# Tuning the pressure to reach a chosen lattice parameter c for TaNb3N4 (R-3m)

We wanted to find the pressure at which the lattice parameter c of TaNb3N4 (R-3m) came to 30.3866 Å, within 0.0060 Å, and answered this with PBEsol calculations in the unnamed code. Runs could be carried out only at 0, 1.5, 3 and 4.5 GPa, so the search was restricted to these settings.

We began at 0 GPa and obtained 30.4756 Å. The result so far was too high. Since pressure usually shortens the lattice parameters, the next run used 3 GPa, which gave 30.3885 Å. This was within the tolerance of the target, and the search ended after two runs.